## Determination of the strain along [0001] under uniaxial stress at which GaAlAs2 (P3m1) reaches a specified minimum direct gap

The following runs, performed with LDA in FLEUR MaX-R8.1, seek the strain along [0001] under uniaxial stress that brings the minimum direct gap of GaAlAs2 (P3m1) to 0.532 eV, with a tolerance of 0.006 eV. The structural parameters on which these values rest were obtained in an earlier relaxation with PBEsol. Calculations are available only at the following settings: 0, +1.2, +2.4 and +3.6 %.

The search begins at 0 %, where the result is 0.552 eV. At the extreme setting used first, the value was too high. This leaves only the settings on one side to be tried. The run at +2.4 % gives 0.462 eV. With the target enclosed by the runs at 0 % and +2.4 %, the following calculation is made at the intermediate setting +1.2 %, giving 0.520 eV. No available setting meets the tolerance. The target of 0.532 eV lies between the results for the neighbouring settings 0 % and +1.2 %, but neither is close enough. The closer of the two is +1.2 %, with 0.520 eV. Linear interpolation between the two results reaches the target at about +0.8 %.

The table that follows gathers all of the runs described above, in their original order.

```json
[
  {"strain (%)": 0, "minimum direct gap (eV)": 0.552},
  {"strain (%)": 2.4, "minimum direct gap (eV)": 0.462},
  {"strain (%)": 1.2, "minimum direct gap (eV)": 0.520}
]
```